**Finding the pressure that gives BaO (rock salt) a target Debye temperature**

You vary the pressure for BaO (rock salt) until its Debye temperature comes to 316.23 K within 0.50 K. The calculations run in Quantum ESPRESSO 7.5 with LDA. For this task, you pick your runs from 0, 1.5, 3 and 6 GPa and from nothing else.

The search begins at 6 GPa, which gives 320.27 K.

The first value is too high, and the setting behind it already lies at the edge of the range. The remaining candidates all lie on one side, and 3 GPa comes next. It yields 316.57 K. The value is within the tolerance, and the search ends after two runs.